The task is to find the strain along [110] under uniaxial stress at which Ti2N (rutile) has a transverse strain of 0.30 %, within 0.03 %. Each trial is a PBEsol calculation in the unnamed plane-wave code. The settings at which a run can be made are -1.5, -0.75, +0.75 and +1.5 %, and none besides.

Starting at +1.5 %, the result is −0.27 %.

Our value is too low at this stage. Since a crystal that is stretched in one direction usually shrinks across it, the next setting to try is −0.75 %, and it gives 0.14 %.

A straight line through the last two runs reaches the target at about −1.63 %. The nearest available setting is −1.5 %, which gives 0.30 %.

The value is now close enough to 0.30 %, and no further runs are needed.